The question addressed here is what biaxial strain in the (100) plane gives Zr2Hf2NbC3N2 (Imm2) a volume per atom of 11.43 Å³, allowing a deviation of 0.04 Å³. It is answered by calculations with PET-OMat-S in UPET. Results can be obtained at -4.5, -3, -1.5 and 0 %, but not at intermediate or further settings.

The value obtained at 0 %, the starting point, is 12.18 Å³.

The result up to this point is too high. Given that stretching a crystal usually gives it more volume, the setting −1.5 % is taken next, and it gives 11.92 Å³.

A straight line through the last two runs reaches the target at about −4.3 %. The nearest available setting, −4.5 %, gives 11.43 Å³.

This agrees with the target of 11.43 Å³ within the tolerance, and the search ends after three runs.